### Adjustment of biaxial strain in the (010) plane to set the density of BaZr2SnO6 (Pmm2)

Target: density of BaZr2SnO6 (Pmm2) equal to 6.060 g/cm³ ± 0.010 g/cm³, varying the biaxial strain in the (010) plane. Method: PBE, run in Quantum ESPRESSO. Only the settings -3.6, -2.4, -1.2 and 0 % can be computed.

Starting at -1.2 %, the result is 5.974 g/cm³. Present result: too low. Relevant relation: stretching a crystal usually lowers its density. Next setting: -2.4 %. Result at -2.4 %: 6.065 g/cm³. The value at -2.4 %, 6.065 g/cm³, satisfies the target of 6.060 g/cm³.